Among 11 crystals of three elements, the search looks for one with a band gap of 0.500 eV (within 0.100 eV). Each candidate is calculated separately with PBE in SIESTA 5.4.2. The crystal structures had been relaxed with r2SCAN+D3(BJ) before these calculations were made.

The search uses the mean atomic mass of each candidate, already known and given in this table.

| candidate | mean atomic mass (u) |
|---|---|
| NbSi2Bi (P6_3mc) | 89.51 |
| TiSnS4 (P3m1) | 49.14 |
| Ga2CdPb2 (Cmmm) | 133.25 |
| Ga2CdBi2 (Cmmm) | 133.96 |
| ZrSnS4 (P3m1) | 56.36 |
| AlB7N8 (P-6m2) | 13.42 |
| TaPI (P-6m2) | 112.94 |
| AlB3N4 (Imm2) | 14.43 |
| HfSnS4 (P3m1) | 70.91 |
| NbBiC2 (P6_3mc) | 81.48 |
| TaSbI (P-6m2) | 143.20 |

Among crystals of three elements, earlier results suggest that the band gap mostly falls as the mean atomic mass rises. The search uses this to choose the next candidate.

The search begins with TaSbI, which gives 0.000 eV. That is below the target. The next candidate therefore has a lower mean atomic mass: Ga2CdPb2, at 133.25 u, which gives 0.000 eV. To bring the result up, the search picks a crystal with a lower mean atomic mass: TaPI (112.94 u). It gives 0.000 eV. The last result is too low, so a crystal with a lower mean atomic mass is next: NbBiC2, whose mean atomic mass is 81.48 u. It gives 0.431 eV. It matches the target of 0.500 eV, so the search ends here.